The in-plane stress of Ta2Nb4AsP5 (Imm2) depends on the biaxial strain in the (001) plane. We seek the setting that gives 2.333 GPa, within 0.600 GPa, using calculations with PBEsol in VASP. Calculations are available only at the following settings: -1.5, -0.75, +0.75 and +1.5 %.

The calculation at +1.5 %, our starting point, gives 5.471 GPa.

Because more stretching needs more tensile stress, a result that is too high tells us on which side of the current setting to look. The next run uses +0.75 % and yields 2.723 GPa.

This lies within the tolerance of the target, and the search ends here after two runs.